## Finding the biaxial strain in the (001) plane that gives Ga7SbAs6 (I-4m2) a chosen strain normal to the plane

I tried to determine the biaxial strain in the (001) plane at which Ga7SbAs6 (I-4m2) reaches a strain normal to the plane of −0.67 %, allowing a deviation of 0.10 %. All runs were done with PET-OMat-S in UPET. Runs were possible only at -1.6, -0.8, +0.8 and +1.6 %, so I had to choose from these values.

The first calculation was at +1.6 %, and the result was −1.46 %.
The value so far was too low. Since a crystal that is stretched in a plane usually gets thinner across it, I moved to +0.8 %, which gave −0.72 %.
Because this result is within the tolerance of the target, I did not need any further runs.